Adjusting biaxial strain in the (010) plane to reach a set band gap for AlIn2Cu3O6 (C2/m)

This section looks for the biaxial strain in the (010) plane at which the band gap of AlIn2Cu3O6 (C2/m) is 0.31 eV, within 0.02 eV. All runs use PBE in CP2K. Structures used here come from an earlier relaxation with PBEsol. The accessible settings are limited to 0, +1.5, +3 and +4.5 %, and no intermediate values can be run.

The first run, at 0 %, gives 0.65 eV.

With the first run at the end of the available range and its result too high, all remaining candidates lie on one side. +1.5 % is tried next and gives 0.48 eV.

The last two runs, joined by a straight line, put the target near +3.0 %. +3 % is the closest available setting and gives 0.32 eV.

Here the result falls within the tolerance, which concludes the search.